For Nb2O5 (Pmm2), the question is which biaxial strain in the (001) plane gives a density of 4.88 g/cm³, to within 0.01 g/cm³. It is answered with PET-MAD-S 1.6 calculations in UPET. The available settings are limited to 0, +1.5, +3 and +4.5 %.

A first run at +1.5 % yields 4.97 g/cm³. Current value: too high. As stretching a crystal usually lowers its density, the search turns to +3 %, which returns 4.88 g/cm³. That meets the target of 4.88 g/cm³ within the tolerance, and the search stops after two runs.